A target density of states near the Fermi level among crystals of space group I4/mmm that contain selenium

Calculations with PBE in GPAW are used to find which of 9 crystals of space group I4/mmm that contain selenium has a density of states near the Fermi level of 1.018 states/eV per atom. Candidates are taken one by one, and a deviation of up to 0.040 states/eV per atom is accepted. The mean atomic mass is already known for every candidate:

| candidate | mean atomic mass (u) |
|---|---|
| Cd2SnSe3 | 97 |
| CsNi2Se2 | 82 |
| ZnSn3Se2S2 | 80 |
| AlNi2Se2 | 60 |
| Ta2Se5 | 108 |
| AgTe2Se | 111 |
| TlNi2Se2 | 96 |
| Nb2Se5 | 83 |
| KNi2Se2 | 63 |

The search relies on a trend seen in earlier results for crystals of space group I4/mmm that contain selenium. Those with a higher mean atomic mass mostly have a lower density of states near the Fermi level. The search starts with Ta2Se5, which gives 0.511 states/eV per atom. The value lies below the target, so the next candidate needs a lower mean atomic mass. Nb2Se5, with 83 u, gives 0.545 states/eV per atom. Too low. The search moves to a lower mean atomic mass and takes AlNi2Se2 (60 u). Its result is 1.048 states/eV per atom. This crystal is the one that was looked for, and the search ends after three runs.